MACE-MPA-0 calculations in MACE are used to find the pressure at which the mean nearest-neighbour distance of CoNi2Si6 (Immm) equals 2.3151 Å to within 0.0020 Å. Runs are available at 0, 2.5, 5 and 10 GPa and at no other settings.

At 0 GPa, the starting point, the calculation yields 2.3255 Å. The value obtained so far is too high. Since pressure usually brings the atoms closer together, the next run uses 2.5 GPa, which gives 2.3154 Å. That is within the tolerance, and the search stops here, after two runs in total.